Selecting from films that contain bromine by their ionisation energies

The task is to find, among 8 films that contain bromine, one whose ionisation energy is 5.72 eV within 0.07 eV. Candidates are calculated one by one with HSE06@PBE, using GPAW. The crystal structures had been relaxed beforehand with PBE. For every candidate the band gap is already known from earlier calculations. The table below collects these values.

```json
[
  {"candidate": "Cs2SnI4Br2(110)", "crystal structure": "Imm2", "film": "6.9 Å", "band gap (eV)": 1.685},
  {"candidate": "PbSbBrO2(100)", "crystal structure": "I4mm", "film": "5.9 Å", "band gap (eV)": 1.974},
  {"candidate": "KBr(001)", "crystal structure": "rock salt", "film": "13.4 Å", "band gap (eV)": 5.194},
  {"candidate": "SrCaBr4(11-20)", "crystal structure": "R-3m", "film": "5.2 Å", "band gap (eV)": 4.997},
  {"candidate": "Ag2BrCl(11-20)", "crystal structure": "R-3m", "film": "4.1 Å", "band gap (eV)": 4.112},
  {"candidate": "Si4Br(111)", "crystal structure": "–", "film": "13 Å, H-capped, Br at the surface", "band gap (eV)": 1.503},
  {"candidate": "Ca2BrF3(111)", "crystal structure": "–", "film": "13 Å, Br at the surface", "band gap (eV)": 5.410},
  {"candidate": "CsKBr2(11-20)", "crystal structure": "R-3m", "film": "9.9 Å", "band gap (eV)": 4.880}
]
```

For films that contain bromine, earlier results link a larger band gap to a higher ionisation energy in most cases. The choice of the next candidate follows this rule. A first calculation, for KBr(001), yields an ionisation energy of 6.52 eV. Being too high, the value points to a smaller band gap. Accordingly, CsKBr2(11-20) (4.880 eV) is calculated next, giving 6.33 eV. A straight line through the last two results puts the target at a band gap of about 3.872 eV. Of the crystals left, Ag2BrCl(11-20) comes nearest, at 4.112 eV, and gives 7.57 eV. The result for Ag2BrCl(11-20) moved away from the target, against the rule of thumb, so the band gap is evidently not all that counts. The search therefore continues. Since the value exceeds the target, the search moves to Si4Br(111), whose band gap of 1.503 eV is smaller. Its result is 5.74 eV. This crystal is the one sought, and the search ends after four runs.